**Effect of biaxial strain in the (0001) plane on the in-plane stress of BN (P-6m2)**

At what biaxial strain in the (0001) plane does the in-plane stress of BN (P-6m2) come to -21.1 GPa, within 4.0 GPa? Calculations with LDA in GPAW answer this. Results are available solely for -3, -1.5, +1.5 and +3 %.

A first calculation at +1.5 % yields 16.2 GPa. The value so far is too high. Since more stretching needs more tensile stress, the next run uses -3 %, which gives -40.2 GPa. A linear estimate places the target at about -1.5 %. The run at the nearest setting, -1.5 %, yields -18.7 GPa. This meets the target within the tolerance and concludes the search.